Aim: find the strain along [100] under uniaxial stress at which KLaSn2O6 (P4/mmm) has a band gap of 3.34 eV (tolerance 0.02 eV). Method: HSE06@PBE, run in GPAW. All crystal structures had first been relaxed with r2SCAN. Possible settings for the runs: -2.4, -1.2, 0, +1.2 and +2.4 % only.

The first calculation, at 0 %, comes out at 3.16 eV.

Since the value is too low and one run cannot show the trend, a run at +1.2 % follows. It gives 3.08 eV.

A straight line through the last two runs reaches the target at about -2.7 %. Nearest available setting is -2.4 %, which gives 3.33 eV.

That meets the target of 3.34 eV within tolerance. No further runs needed.